# Finding the share of Sb replaced by As at which Al8In2Sb5P5 (Cm) reaches a target lattice parameter a

Target: a lattice parameter a of 21.216 Å for Al8In2Sb5P5 (Cm), with a tolerance of 0.030 Å. We vary the share of Sb replaced by As and calculate each case with MACE-MPA-0 in MACE. Any run has to use one of 0, 20, 60, 80 and 100 %. Settings in between are not available.

We start at 60 % and get 21.283 Å. This is above the target, and one run is not enough to know which way to move. At 0 % the result is 21.811 Å. We stepped the wrong way, so we turn around to 100 %. The result is 20.931 Å. The target lies between the results at 60 % and 100 %, so we try 80 % in between. It gives 21.114 Å. 60 % and 80 % are neighbouring settings, and the target of 21.216 Å lies between their results. Neither result is within the tolerance, though. The closer one is 60 %, at 21.283 Å. A straight line between the two results reaches 21.216 Å at about 68 %.